Target: a formation energy of −0.6798 eV/atom, within 0.1000 eV/atom, among 12 crystals of three elements. Candidates are computed in turn with PBE in the unnamed plane-wave code.

The mean nearest-neighbour distance of every candidate is known from earlier calculations and listed below.

```
candidate	structure	mean nearest-neighbour distance (Å)
ZrWO5	I4mm	1.879
GaIn4As5	Imm2	2.603
YTiO3	cubic perovskite	2.103
TaVSe5	Pm	2.463
GeSnPb14	P-42m	2.964
InAlSb2	R3m	2.737
ScAuO2	R-3m	2.078
TiPt3Si4	Pm	2.464
Al4Ni3Pt	Pm	2.451
Al3BN4	Cmc2_1	1.740
Ni3AuSn4	C2/m	2.593
ZnAl2S4	spinel	2.374
```

The choice is guided by earlier results for crystals of three elements: a larger mean nearest-neighbour distance has mostly come with a higher formation energy.

The first candidate, InAlSb2, gives −0.1311 eV/atom. This is too high. The next candidate should have a smaller mean nearest-neighbour distance. Ni3AuSn4, at 2.593 Å, gives −0.2219 eV/atom. A straight line through the last two results puts the target at a mean nearest-neighbour distance of about 1.867 Å. Of those left, ZrWO5 comes nearest (1.879 Å) and gives −2.5656 eV/atom. From the last two results, a straight line points to a mean nearest-neighbour distance near 2.454 Å. Al4Ni3Pt is nearest among those left, with 2.451 Å, and gives −0.6723 eV/atom. The result meets the target of −0.6798 eV/atom, which ends the search with this crystal.